Finding the share of Mg replaced by Ca that gives MgCl2 (CdI2 type) a chosen mean nearest-neighbour distance

This example asks at which share of Mg replaced by Ca the mean nearest-neighbour distance of MgCl2 (CdI2 type) equals 2.73 Å, to within 0.01 Å. We answer it by calculations in UPET 0.3.1 with PET-MAD-S 1.6+D3(BJ). Calculations are available only at the following settings: 0, 25, 50, 75 and 100 %.

We start at 25 % and obtain 2.53 Å. The result is too low, but one run says nothing about the direction. A second run at 0 % gives 2.50 Å. The direction was wrong, so we go the other way, to 75 %. The result is 2.61 Å. The last step went the right way but not far enough, so the next run is at 100 %, further on. It gives 2.74 Å. The search therefore ends after four runs, since the result is within the tolerance. An interpolation between the runs places a value of exactly 2.73 Å at roughly 98.1 %.